Finding a suitable maximum zone-centre phonon frequency without LO shift among crystals of space group I-4m2

Which of 16 crystals of space group I-4m2 has a maximum zone-centre phonon frequency without LO shift of 425.94 cm⁻¹, within 30.00 cm⁻¹? The maximum zone-centre phonon frequency without LO shift was calculated for one candidate at a time with PET-OMat-S in UPET 0.3.1.

The table below lists the mean atomic mass of each candidate, which is already known.

| candidate | mean atomic mass (u) |
|---|---|
| InGeSbSe4 | 89 |
| SnSeSN2 | 52 |
| CeFeRuP2 | 72 |
| NiPtGe | 109 |
| Si6SnC7 | 27 |
| Al3Sb2As | 67 |
| NbNiSi2 | 52 |
| ScGeSbS4 | 53 |
| Ga2BAsP2 | 48 |
| Ga3B2N5 | 30 |
| CoNiB2 | 35 |
| GaGeSbSe4 | 83 |
| Ga5SbAs2P2 | 68 |
| TiCu2Ag | 71 |
| ZrNiRuSi2 | 61 |
| MgZn2SeS2 | 50 |

The selection is guided by earlier results for crystals of space group I-4m2: in these, a higher mean atomic mass mostly goes with a lower maximum zone-centre phonon frequency without LO shift.

The search begins with GaGeSbSe4, which gives 217.13 cm⁻¹.

As the result falls short of the target, the search moves to a lower mean atomic mass. The next candidate, Al3Sb2As (67 u), yields 342.73 cm⁻¹.

Linear estimate from the last two results: a mean atomic mass of about 56 u. The closest remaining candidate is ScGeSbS4, at 53 u. It gives 240.71 cm⁻¹.

Against the rule of thumb, ScGeSbS4 takes the result further from the target. This indicates that the mean atomic mass does not account for everything, and the search is continued. To raise the result, a candidate with a lower mean atomic mass is needed. CoNiB2, at 35 u, gives 741.32 cm⁻¹.

The last two results define a straight line. It reaches the target at a mean atomic mass of about 46 u. Among those left, Ga2BAsP2 is closest, at 48 u, and gives 621.96 cm⁻¹.

The next candidate is NbNiSi2, selected for its higher mean atomic mass of 52 u, since the previous value was too high. Its result is 409.55 cm⁻¹.

This crystal meets the target within the tolerance and is the one sought.